Screening crystals of space group Cm for a target maximum zone-centre phonon frequency without LO shift

Which of 12 crystals of space group Cm has a maximum zone-centre phonon frequency without LO shift of 197 cm⁻¹, within 20 cm⁻¹? We calculated the maximum zone-centre phonon frequency without LO shift with PBE in the unnamed code, one candidate at a time. The following table gives the volume per atom of the candidates, taken from earlier calculations.

```
candidate    volume per atom (Å³)
Zn6Al3GaO12                11.030
ScAlGa4N6                  12.025
Na2Au2GePb                 23.710
Si5Sn2C                    20.581
Sc2Ga3InN6                 11.538
In2SiGeO7                  12.907
AlGaO3                     10.305
WMoSi2Ge2                  14.501
ScGa3O6                    11.077
GaIn5N6                    15.292
SnPb3TeSe3                 31.483
TaNb2Bi3                   23.280
```

Earlier results establish a tendency within crystals of space group Cm: those with a larger volume per atom mostly have a lower maximum zone-centre phonon frequency without LO shift. The candidates were chosen with this in mind. The search started with WMoSi2Ge2, whose maximum zone-centre phonon frequency without LO shift comes out as 359 cm⁻¹. Since the result is too high, Si5Sn2C, whose volume per atom is larger at 20.581 Å³, was calculated next, giving 546 cm⁻¹. The result for Si5Sn2C runs counter to the rule of thumb, and the volume per atom therefore cannot be the only consideration. As the result exceeds the target, we turned to a crystal with a larger volume per atom, namely SnPb3TeSe3 (31.483 Å³), which yields 110 cm⁻¹. With the value below the target, the search moved to Na2Au2GePb, a crystal with a smaller volume per atom (23.710 Å³), which gives 177 cm⁻¹. With the tolerance met, this crystal is identified as the one sought.